Which of 12 crystals of space group R-3m that contain aluminium has a transverse speed of sound of 2.8 km/s, within 0.1 km/s? We calculated the transverse speed of sound with MACE-MPA-0 in MACE, one candidate at a time.

The table below lists the volume per atom of each candidate from earlier calculations.

| candidate | volume per atom (Å³) |
|---|---|
| Al4NiRhMo2 | 13.833 |
| Hf2Al3Rh | 16.861 |
| Sc5Al2N7 | 10.643 |
| Zr5Al2C3 | 16.483 |
| YSc2Al2N5 | 10.895 |
| NbAlN2 | 9.744 |
| Al2FeCo4W | 12.118 |
| Y3AlN4 | 13.159 |
| Ta2Al3Co | 14.814 |
| Al3In2N5 | 10.273 |
| Eu2ZnAl3 | 21.688 |
| Al4NiRu | 16.198 |

Earlier results for crystals of space group R-3m that contain aluminium show that those with a larger volume per atom mostly have a lower transverse speed of sound. We used this to guide the choice. Y3AlN4 was calculated first. It gives 3.9 km/s. The value is too high. The next candidate, Hf2Al3Rh, has a larger volume per atom of 16.861 Å³ and gives 3.0 km/s. The result exceeds the target. Eu2ZnAl3, with its larger volume per atom of 21.688 Å³, gives 2.8 km/s. This crystal meets the target of 2.8 km/s, and the search ends.